Crystals that contain copper: screening for a target volume per atom

Which of 11 crystals that contain copper has a volume per atom of 9.68 Å³, within 0.20 Å³? We calculate the volume per atom one candidate at a time with MACE-MPA-0 in MACE.

The table below lists the mean atomic mass of each candidate, which is already known.

```
candidate   structure  mean atomic mass (u)
Ni2Cu3Ag         Amm2                  69.3
MgCu7O8            Pm                  37.3
CuAgPt2        P4/mmm                 140.4
MgCuO2           Cmme                  30.0
ZnCuPb2O6          R3                  63.9
In2Cu3Ag         Amm2                  88.0
ScAl3Cu2O8       R-3m                  27.2
Ni2Cu3           C2/m                  61.6
LuInCu2O4       P-3m1                  60.1
Al7Cu            Cmmm                  31.6
NbCu        CsCl type                  78.2
```

The choice follows a trend from earlier results for crystals that contain copper: where the mean atomic mass is higher, the volume per atom is mostly larger. Our first calculation, for Ni2Cu3Ag, yields a volume per atom of 12.62 Å³. Too high. We therefore turn to MgCuO2, whose mean atomic mass is lower at 30.0 u, and obtain 9.81 Å³. The result identifies this crystal as the one sought, which completes the search.